## Tuning the band gap of ZrHfSiO6 (P2) by strain along [010] under uniaxial stress

ZrHfSiO6 (P2): vary strain along [010] under uniaxial stress until the band gap is 4.655 eV (tolerance 0.006 eV). Calculated with PBEsol using VASP. Runs are available only at 0, +1.5, +3 and +4.5 %.

First run at 0 % gives 4.720 eV. Result of the first run is above the target. That run already sat at the limit of the range, so the search can only move one way. +3 % gives 4.659 eV. That meets the tolerance. No further runs needed.